The question addressed is at which biaxial strain in the (001) plane the band gap of WSnO5 (Pm) comes to 0.74 eV, within 0.02 eV. It is answered with PBEsol calculations in VASP. No settings other than -1.6, -0.8, 0, +0.8 and +1.6 % can be used for runs.

A first run is made at 0 % and gives 0.52 eV. A second run at −0.8 % is needed, because the first value is too low and one run gives no direction. It yields 0.59 eV. A straight line through the last two runs reaches the target at about −2.51 %. The nearest available setting, −1.6 %, gives 0.74 eV. This is within the tolerance, and the search ends after three runs.